Calculations with PET-OMat-S in UPET are used to find the share of Na replaced by Cd at which BaNa2BrN (P4/mmm) attains a lattice parameter c of 5.45 Å, to within 0.02 Å. Runs can be carried out at 0, 6.25, 12.5 and 25 %, and at no other setting.

A first calculation at 25 % yields 5.76 Å. The value from the first run, made at the end of the available range, is too high. The search accordingly moves to the settings that remain on one side, beginning with 12.5 %, which gives 5.67 Å.

The direction was correct but the change too small. A run further on, at 6.25 %, yields 5.58 Å. The last step did not go far enough, so 0 % follows, with a result of 5.45 Å. This satisfies the tolerance, which concludes the search.

The table below collects the runs described above in chronological order.

| share replaced (%) | c (Å) |
|---|---|
| 25 | 5.76 |
| 12.5 | 5.67 |
| 6.25 | 5.58 |
| 0 | 5.45 |